# The strain normal to the plane of Co4NiPtRu2 (P2/m) as a function of biaxial strain in the (010) plane, and where it meets the target

The question is at which biaxial strain in the (010) plane the strain normal to the plane of Co4NiPtRu2 (P2/m) reaches 1.0 %, to within 0.2 %. We answer it by calculation with MACE-MPA-0 in MACE 0.3.16. It is worth stating the constraint explicitly: the only settings available for runs are -3, -1.5, +1.5 and +3 %.

A first run at -3 % yields 2.5 %.

The value so far is too high. Since a crystal that is stretched in a plane usually gets thinner across it, the next setting should lie on the side this indicates, and so we take -1.5 %, which gives 1.1 %.

This result is within the tolerance, so the search is finished.